# Which strain along [010] under uniaxial stress brings Ba2ScTaO6 (Amm2) to the wanted minimum direct gap?

At which strain along [010] under uniaxial stress does the minimum direct gap of Ba2ScTaO6 (Amm2) come to 2.115 eV, within 0.007 eV? We run r2SCAN calculations in VASP 6.6.1 to find out. A relaxation with PBE provides the crystal structures for these calculations. We restrict the search to -0.5, 0, +0.5 and +1 %, since the setup allows runs at these settings only.

The first result is 2.154 eV, at +0.5 %. Since the value is too high and one point gives no direction, we make a second run at +1 %. It yields 2.183 eV. Drawing a straight line through the last two results, we expect the target at about -0.17 %. The closest setting we can use is 0 %, which gives 2.114 eV. The value is close enough to 2.115 eV, so no further runs follow.